Which of 11 crystals that contain beryllium has a maximum zone-centre phonon frequency without LO shift of 513 cm⁻¹, within 10 cm⁻¹? The maximum zone-centre phonon frequency without LO shift is calculated with PBEsol in GPAW, one candidate at a time. Each candidate's mean atomic mass is known beforehand and listed below.

```
candidate     structure  mean atomic mass (u)
Zn2BeS3            Imm2                 39.33
BePt2Si         Heusler                106.81
BeCd2HgSe4         Pmm2                 93.79
LiBeP            P4/nmm                 15.64
BeGeP2            I-42d                 35.90
BeCdSeS             R3m                 58.11
BeCdSi2As4          I-4                 59.66
BeCoNiGe          F-43m                 49.82
BeSe        zinc blende                 43.99
LaBe          CsCl type                 73.96
HfBe2Co         Heusler                 63.86
```

The choice is guided by earlier results for crystals that contain beryllium: where the mean atomic mass is higher, the maximum zone-centre phonon frequency without LO shift is mostly lower.

1. Starting with LiBeP gives 625 cm⁻¹.
2. Too high. Next is Zn2BeS3, whose mean atomic mass is higher at 39.33 u, giving 546 cm⁻¹.
3. A straight line through the last two results puts the target at a mean atomic mass of about 49.23 u. Of those left, BeCoNiGe comes nearest (49.82 u) and gives 375 cm⁻¹.
4. The last two results, joined by a straight line, reach the target at a mean atomic mass of about 41.35 u. Of the remaining crystals, BeSe with 43.99 u is closest. It gives 510 cm⁻¹.

With the result inside the tolerance of the target, this crystal is the one sought. The search took four runs.